This section determines the pressure for which SrCN2 (R-3m) has an effective hole mass of 0.796 mₑ, with a tolerance of 0.004 mₑ. The calculations were done with Quantum ESPRESSO 7.5 at the PBEsol level. Settings other than 0, 2, 4, 6 and 8 GPa cannot be run.

The search starts at 0 GPa, with a result of 0.868 mₑ.

Run 1 was made at an extreme setting. Its result exceeds the target, which leaves the settings on one side as the only candidates. 4 GPa follows and yields 0.815 mₑ.

A linear estimate from the last two points puts the target near 5.4 GPa. The run at 6 GPa, the closest available setting, gives 0.796 mₑ.

The deviation from the target is within the tolerance, which ends the search.

The table below gives the complete sequence of runs.

```
pressure (GPa)  hole mass (mₑ)
0                        0.868
4                        0.815
6                        0.796
```